At which strain along [1-100] under uniaxial stress does the mean nearest-neighbour distance of BN (wurtzite) come to 1.553 Å, within 0.001 Å? Calculations with LDA, run in VASP 6.6.1, are used to settle this. Runs are possible only at the following settings: -1, 0, +1 and +2 %.

A first calculation at 0 % yields 1.551 Å.

The latest result is too low. The next setting is taken from the side indicated by the fact that stretching a crystal usually moves its atoms apart, so the search proceeds to +1 %, where the value is 1.553 Å. The result is within the tolerance, so the workflow accepts it and stops the search.